One at a time, 15 crystals of space group P-3m1 that contain fluorine are calculated with PET-MAD-S 1.6 in UPET until one shows an elastic constant C44 of 15.70 GPa, within 2.00 GPa. Earlier calculations provide the formation energy for every candidate, as collected in the following table.

| candidate | formation energy (eV/atom) |
|---|---|
| Al2GaF9 | -3.54 |
| Ca2PbF6 | -3.69 |
| Rb4NbGaF12 | -3.22 |
| Ba2CaF6 | -4.19 |
| Ca2NF | -2.18 |
| Rb4TiPtF12 | -2.99 |
| Ca2MgF6 | -4.05 |
| BaCa2F6 | -4.20 |
| Rb4TaGaF12 | -3.27 |
| Ba2MgF6 | -3.94 |
| MgPb2F6 | -2.89 |
| Rb2LiRhF6 | -2.66 |
| Li2AgHF2 | -1.59 |
| RbKZrF6 | -3.70 |
| SrCa2F6 | -4.26 |

Earlier results for crystals of space group P-3m1 that contain fluorine show that those with a higher formation energy mostly have a lower elastic constant C44, which guides the choice among these candidates.

1. The search starts with Ba2MgF6, which gives 33.07 GPa.
2. With the result above the target, Al2GaF9 is chosen for its higher formation energy of -3.54 eV/atom. It gives 106.01 GPa.
3. With Al2GaF9, the result moved further from the target, against the guide, so the formation energy alone does not settle the matter. The search goes on. Since the result is too high, the next candidate has a higher formation energy. This is Li2AgHF2, at -1.59 eV/atom, and it gives 6.54 GPa.
4. The value falls short, so the choice falls on a lower formation energy: Ca2NF (-2.18 eV/atom) yields 12.09 GPa.
5. Linear estimation from the last two results suggests a formation energy of about -2.56 eV/atom. Nearest among those left is Rb2LiRhF6, with -2.66 eV/atom, which gives 4.10 GPa.
6. Here the rule of thumb fails: Rb2LiRhF6 moved the result away from the target, and the formation energy is clearly not all that counts. The search proceeds. Since the result is too low, the next candidate has a lower formation energy. This is Rb4TiPtF12, at -2.99 eV/atom, and it gives 15.51 GPa.

Since this is within the tolerance of the target value, this crystal is the one that was looked for, found after six runs.